Runs with PBEsol in the unnamed code are used to find the strain along [010] under uniaxial stress at which LiZn2O3 (C2/c) reaches a mean nearest-neighbour distance of 2.037 Å. A deviation of up to 0.002 Å is accepted. The runs are limited to -2.4, -1.6, -0.8 and 0 %.

We start at 0 %. The result is 2.057 Å. So far the result is too high. Since stretching a crystal usually moves its atoms apart, the next run uses -0.8 %. The result is 2.047 Å.

A linear estimate from the last two runs points to about -1.60 %. We run at -1.6 %, the closest setting available. The result is 2.036 Å. The run at -1.6 % gives 2.036 Å, which meets the target of 2.037 Å. The search took three runs.